Which of 9 crystals that contain magnesium had an isotopically pure lattice thermal conductivity at 300 K of 10.57 W/(m K), within 0.40 W/(m K)? The isotopically pure lattice thermal conductivity at 300 K was calculated for one candidate at a time with PET-OMat-S in UPET. For each candidate, the Debye temperature was known from previous calculations. These values are collected in the following table.

\begin{tabular}{lrr}
\hline
candidate & structure & elastic Debye temperature (K) \\
\hline
MgGeN2 & R-3m & 789 \\
MgZn2SeS2 & P3m1 & 306 \\
MgSe & rock salt & 383 \\
LiMgSb & P6\_3mc & 249 \\
SrMg2AsP & P3m1 & 380 \\
MgCdHgSe3 & P3m1 & 180 \\
Ba2MgTeO6 & Fm-3m & 454 \\
Mg2ZnCdSe4 & P3m1 & 227 \\
MgZn3Se4 & P3m1 & 260 \\
\hline
\end{tabular}

Among crystals that contain magnesium, a higher Debye temperature had mostly gone together with a higher isotopically pure lattice thermal conductivity at 300 K in earlier results. The search made use of this. First came MgZn2SeS2, and its isotopically pure lattice thermal conductivity at 300 K turned out to be 12.68 W/(m K). The value was too high, pointing to a lower Debye temperature. The next candidate, Mg2ZnCdSe4 with 227 K, gave 5.54 W/(m K). Fitting a straight line to the two latest results gave a Debye temperature of about 283 K. The nearest remaining candidate, MgZn3Se4 with 260 K, yielded 10.82 W/(m K). The match was close enough to 10.57 W/(m K), and the search among the crystals ended with this one.